Finding the share of In replaced by Zn at which MgIn (Amm2) has the desired density

The aim is to find the share of In replaced by Zn at which the density of MgIn (Amm2) comes to 4.538 g/cm³, within 0.040 g/cm³. Calculations with PBE in VASP 6.6.1 are used for this. The runs are restricted to the settings 0, 33.3, 50, 83.3 and 100 %. Intermediate values cannot be computed.

At 83.3 %, the first calculation yields 4.094 g/cm³. The value is too low, but a single run does not indicate the direction. A second run at 50 % gives 4.411 g/cm³. From a straight line through the last two points, about 37 % is expected to meet the target. The nearest setting is 33.3 %, and it gives 4.547 g/cm³. This value meets the tolerance, and no further runs are needed.